To find a volume per atom of 14.491 Å³, within 0.900 Å³, among 11 crystals that contain magnesium, I ran MACE-MPA-0 calculations in MACE for one candidate after another. For guidance, the table gives the known mean atomic mass of every candidate.

| candidate | mean atomic mass (u) |
|---|---|
| Mg5HgTe6 (P3m1) | 91 |
| Mg2Sn2SeS3 (Pm) | 58 |
| Mg2TeSe (R3m) | 64 |
| La3Mg (Cu3Au type) | 110 |
| CaMg4Zr (P-6m2) | 38 |
| Mg2ZrTiO6 (Fm-3m) | 28 |
| Mg2Sn3O8 (C2/m) | 41 |
| Mg3Si2GeN6 (P31m) | 24 |
| MgZn3Sn2O8 (R-3m) | 42 |
| Mg3Ti2O7 (Cmc2_1) | 23 |
| MgSnSeC (Pmm2) | 58 |

Earlier results for crystals that contain magnesium show that those with a higher mean atomic mass mostly also have a larger volume per atom, and this is used to guide the choice of candidates.

The first candidate is Mg2TeSe, with a calculated volume per atom of 30.603 Å³. That is too high, so the next candidate should have a lower mean atomic mass: Mg3Ti2O7, at 23 u. It gave 10.466 Å³. A linear estimate from the last two results points to a mean atomic mass near 31 u. The closest remaining candidate is Mg2ZrTiO6, at 28 u, which gives 12.687 Å³. Too low, so CaMg4Zr was next, as its mean atomic mass of 38 u is higher. The result was 25.264 Å³. After four runs, the search has not found a suitable crystal. The results and the guiding rule place the wanted mean atomic mass between 28 u and 38 u, yet no candidate left to try lies in that interval. The nearest value came from Mg2ZrTiO6, with 12.687 Å³.